Energy above the bulk across sheets that contain iodine: a search for a target value

We search among 12 sheets that contain iodine for one with an energy above the bulk of 0.321 J/m² within 0.005 J/m², computing one candidate at a time with PET-MAD-S 1.6+D3(BJ) in UPET. The following table gives the mean nearest-neighbour distance of the candidates, as obtained in earlier calculations.

\begin{tabular}{lrr}
\hline
candidate & form & mean nearest-neighbour distance (Å) \\
\hline
Ga2Te2ICl & 4 layers & 2.4473 \\
TiIN & single layer & 2.2707 \\
BiTeI & single layer & 3.1142 \\
Be2PI & single layer & 2.1852 \\
SnPb3I8 & 2 layers & 3.2183 \\
LaI3 & 2 layers & 3.1854 \\
CdI2 & 4 layers & 2.9929 \\
ThTe2I2 & 2 layers & 3.0114 \\
MgPb3I8 & 2 layers & 3.1065 \\
ZnAl2P2I2 & 2 layers & 2.3897 \\
CaCdI4 & 4 layers & 3.0318 \\
BiI3 & 3 layers & 3.0832 \\
\hline
\end{tabular}

Among sheets that contain iodine, a larger mean nearest-neighbour distance has mostly gone together with a lower energy above the bulk in earlier results, and the search makes use of this.

Candidate one is CaCdI4, which yields 0.198 J/m². Too low. Next comes TiIN, with a smaller mean nearest-neighbour distance of 2.2707 Å. We obtain 0.355 J/m². A linear estimate from the last two results places the target near a mean nearest-neighbour distance of 2.4355 Å. We take Ga2Te2ICl, the closest remaining candidate at 2.4473 Å, and obtain 0.214 J/m². A straight line through the two latest results points to a mean nearest-neighbour distance near 2.3133 Å. Of the candidates left, ZnAl2P2I2 (2.3897 Å) fits best. It gives 0.297 J/m². The search ends here without a match. The results so far and the search rule place the wanted mean nearest-neighbour distance between 2.2707 Å and 2.3897 Å, but none of the untried candidates falls in that range. The closest value comes from ZnAl2P2I2, at 0.297 J/m².